### Searching films with (001) faces for a crystal with the wanted surface energy

The task is to find, among 10 films with (001) faces, one whose surface energy is 2.066 J/m², within 0.070 J/m². I calculate candidates one by one with rigid-ion Morse in LAMMPS 22 Jul 2025. Here is the mean nearest-neighbour distance for each candidate, as known from earlier calculations.

```
candidate     crystal structure    film  mean nearest-neighbour distance (Å)
LiScO2(001)            P4_12_12   8.2 Å                                1.979
LiAlO2(001)            P4_12_12   9.4 Å                                1.746
MgGeO3(001)                C2/m  11.9 Å                                1.834
TiO2(001)                rutile   7.4 Å                                1.848
Mg2ZnO3(001)               Immm  18.1 Å                                2.075
MgSn2O5(001)               Cmcm   5.1 Å                                1.938
MgO(001)              rock salt  12.8 Å                                2.116
SrO(001)              rock salt  10.3 Å                                2.573
Ba2ZrO4(001)             I4/mmm  20.2 Å                                2.289
MgZr2O5(001)               Cmcm   5.2 Å                                1.998
```

I let earlier results for films with (001) faces guide the choice. In those, the surface energy is mostly lower where the mean nearest-neighbour distance is larger. My first calculation is for MgGeO3(001) and gives 1.127 J/m². Since the result lies below the target, I pick LiAlO2(001), whose mean nearest-neighbour distance is smaller at 1.746 Å. It gives 1.997 J/m². This meets the target 2.066 J/m² within the tolerance, and the search ends with this crystal.